**Selection of a crystal with a given volume per atom from crystals that contain indium**

Which of 9 crystals that contain indium has a volume per atom of 13.85 Å³, within 0.40 Å³? The volume per atom is calculated with MACE-MPA-0 in MACE, one candidate at a time. The following table gives the mean atomic mass, already known, for every candidate.

```json
[
  {"candidate": "Al3InPd2 (Fmm2)", "mean atomic mass (u)": 68.1},
  {"candidate": "In2Cu3Au (P-6m2)", "mean atomic mass (u)": 102.9},
  {"candidate": "Al2In2AsP3 (Pm)", "mean atomic mass (u)": 56.4},
  {"candidate": "AlInPt6 (P4/mmm)", "mean atomic mass (u)": 164.0},
  {"candidate": "CrIn2O4 (spinel)", "mean atomic mass (u)": 49.4},
  {"candidate": "AlIn3N4 (Pc)", "mean atomic mass (u)": 53.4},
  {"candidate": "InAgTeSe (I2_12_12_1)", "mean atomic mass (u)": 107.3},
  {"candidate": "Sc3InO (Pm-3m)", "mean atomic mass (u)": 53.1},
  {"candidate": "AlGa2In3Cu6O12 (P-31m)", "mean atomic mass (u)": 45.2}
]
```

For crystals that contain indium, a larger volume per atom has mostly been found together with a higher mean atomic mass in earlier results, and candidates are chosen on this basis.

The first candidate is AlIn3N4, and its volume per atom comes out as 14.55 Å³. Too high a value calls for a lower mean atomic mass, and CrIn2O4, with 49.4 u, is calculated next, yielding 13.68 Å³. The crystal looked for is thus identified, its result matching the target of 13.85 Å³.